For LaInAg2 (Heusler), we search for the share of In replaced by Mg that gives a volume per atom of 23.565 Å³ within 0.008 Å³. The calculations use PET-MAD-S 1.6 in UPET. Calculations are possible at 0, 25, 50, 75 and 100 % and at no intermediate or further settings.

At 25 %, the first run yields 23.395 Å³.

This lies below the target, and a single run does not show which way to go, so we make a second run at 75 %, which gives 23.540 Å³.

This moves toward the target without reaching it, so the next run lies further on, at 100 %. It gives 23.560 Å³.

This lies within the tolerance of the target, so the search ends.